Finding a crystal with a chosen surface energy among films that contain magnesium

The aim is to find which of 15 films that contain magnesium has a surface energy of 1.11 J/m², to within 0.10 J/m². The surface energy is calculated with r2SCAN in the unnamed plane-wave code, one candidate at a time.

The following table lists the mean nearest-neighbour distance of the candidates, drawn from calculations carried out earlier.

```
candidate        crystal structure    film  mean nearest-neighbour distance (Å)
MgB2(10-11)                 P6/mmm   8.5 Å                                 1.93
MgZnTe2(110)                 I-42d  11.1 Å                                 2.65
Mg2ZnCdSe4(100)              I-42m   8.9 Å                                 2.44
Mg3Sn(0001)               P6_3/mmc   7.7 Å                                 3.13
Mg2TaN3(010)                  C2/m   4.6 Å                                 2.07
SrMg2As2(11-20)              P-3m1   8.8 Å                                 2.72
MgTiTlAg(110)                F-43m   9.6 Å                                 2.82
MgZn3O4(11-20)                 R3m   4.8 Å                                 1.88
BaMg2Ge2(100)               I4/mmm   9.2 Å                                 2.80
MgCdSeS(11-20)                P3m1  16.7 Å                                 2.48
MgZnO2(110)                 P4/mmm  17.0 Å                                 2.11
Li2MgZrO4(100)               I-4m2  10.5 Å                                 2.06
MgHgS2(010)                     Cm   8.2 Å                                 2.42
MgMoN2(11-20)             P6_3/mmc   4.3 Å                                 1.92
Ba2MgAs2(100)               Cmc2_1   9.1 Å                                 2.85
```

Among films that contain magnesium, a larger mean nearest-neighbour distance has mostly gone with a lower surface energy in earlier results, and the choice of candidates is guided by this. The first calculation, for SrMg2As2(11-20), yields 0.86 J/m². This is too low, so the next candidate has a smaller mean nearest-neighbour distance: MgZnTe2(110), with 2.65 Å. It gives 0.35 J/m². The result for MgZnTe2(110) moved away from the target, against the rule of thumb, so mean nearest-neighbour distance is not all that counts. The search continues. Since the result falls short of the target, Mg2ZnCdSe4(100) is chosen next for its smaller mean nearest-neighbour distance of 2.44 Å. Its value is 1.16 J/m². This is the crystal sought, as its value is close enough to 1.11 J/m².